Which strain along [110] under uniaxial stress gives Si (diamond) a volume per atom of 19.83 Å³, within 0.03 Å³? Calculations with r2SCAN in VASP will tell us. Here the choice is fixed in advance: a run is possible at -2.4, -1.2, 0, +1.2 and +2.4 % and at no other setting.

Starting with 0 %, the result is 20.12 Å³. We are too high at this point. The physics helps here: stretching a crystal usually gives it more volume. So we move to −1.2 %, and that gives 19.98 Å³. A linear estimate from the last two runs points to about −2.5 %. Taking the nearest available setting, −2.4 %, we get 19.83 Å³. That is within the tolerance, so we stop.